Which of 10 crystals that contain tellurium has a band gap of 0.222 eV, within 0.030 eV? To answer this, the band gap is computed with PBE, using SIESTA 5.4.2, for one candidate at a time. Structural relaxation was done separately, with rev-vdW-DF2, before the properties were calculated. The mean atomic mass of each candidate is already known and is listed in the table below.

```
candidate          mean atomic mass (u)
GaGe2SbTe5 (P3m1)                   108
SnBiSbTe4 (R3m)                     137
WMoTe3Se (Pmm2)                     124
WMo3Te6Se2 (Pmm2)                   116
W2Te3Se (Pmm2)                      138
TiMoTe4 (P-3m1)                     109
Mo2Te3Se (Pmm2)                     109
GeBiSb3Te7 (P3m1)                   128
HfTiTe4 (P-3m1)                     123
VCuTeSe (Pmm2)                       80
```

Among crystals that contain tellurium, a higher mean atomic mass has mostly gone with a larger band gap in earlier results, and the search makes use of this. The first calculation is made for VCuTeSe and yields 0.000 eV. Because the last result is too low, the search moves to a crystal with a higher mean atomic mass, namely GaGe2SbTe5 (108 u). The result is 0.000 eV. This is too low, so the next candidate should have a higher mean atomic mass: HfTiTe4, with 123 u. It gives 0.000 eV. The result lies below the target, so the search turns to SnBiSbTe4, whose mean atomic mass of 137 u is higher. Its calculated value is 0.290 eV. Since the result is above the target, a crystal with a lower mean atomic mass is chosen next. This is GeBiSb3Te7, whose mean atomic mass is 128 u, and its result is 0.236 eV. This is close enough to the target of 0.222 eV, and the search among the crystals ends here.